For Pt3Sn (Cu3Au type), find the pressure that gives a transverse speed of sound of 2.01 km/s, to within 0.01 km/s. You compute each setting with PET-OMAD-S in UPET 0.3.1. For this task, you pick your runs from 0, 3, 6, 9 and 12 GPa and from nothing else.

Run one uses 0 GPa and returns 1.83 km/s. Since the first run sits at an end of the available range and falls short of the target, the search continues on the one side that is left. The next run uses 3 GPa and gives 1.88 km/s. Drawing a straight line through the last two results puts the target near 10.8 GPa. The run at 12 GPa, the nearest setting, gives 2.08 km/s. A straight line through the last two runs reaches the target at about 8.8 GPa. The nearest available setting is 9 GPa, which gives 2.01 km/s. With this result the search is complete.